How I found the biaxial strain in the (001) plane for a chosen mean nearest-neighbour distance in ZnO (zinc blende)

To find the biaxial strain in the (001) plane that brings the mean nearest-neighbour distance of ZnO (zinc blende) to 1.977 Å (within 0.001 Å), I ran a series of SCAN calculations in VASP 6.6.1. Runs are only possible at -0.75, 0, +0.75 and +1.5 %, so I'll stick to those.

At +0.75 % the first calculation gives 1.975 Å.

So far the value is too low. We know that stretching a crystal usually moves its atoms apart, so the next setting I tried was +1.5 %. It gave 1.977 Å. Since this is within the tolerance, I ended the search here.